The task: find the biaxial strain in the (001) plane at which MgGeN2 (Pna2_1) has a minimum direct gap of 2.45 eV, within 0.03 eV. We use PBEsol in VASP for each run. Keep the available settings in mind. They are 0, +1, +2 and +3 %, and nothing in between.

First run: at 0 %, we get 2.76 eV. The first run sat at one end of the settings, and the value was too high. There is nowhere to go but the other way. So the next run uses +2 %, which gives 2.43 eV. That is within the tolerance, so the search stops here.